## Adjusting the pressure to obtain a chosen lattice parameter b for NaCrO2 (C2/m)

Using VASP 6.6.1 with PBEsol, runs at several settings were made to find the pressure at which the lattice parameter b of NaCrO2 (C2/m) is 2.940 Å, within 0.003 Å. Only the settings 0, 4, 8 and 12 GPa were available for the runs.

A first run was made at 0 GPa and gave 2.981 Å.
It is known that pressure usually shortens the lattice parameters. As the current value was too high, this pointed towards 4 GPa, and that run returned 2.959 Å.
A linear estimate from the last two runs puts the target near 7.5 GPa, so I chose the nearest available setting, 8 GPa, where the result is 2.939 Å.
As this falls within the allowed deviation from 2.940 Å, the search stopped here, having taken three runs in total.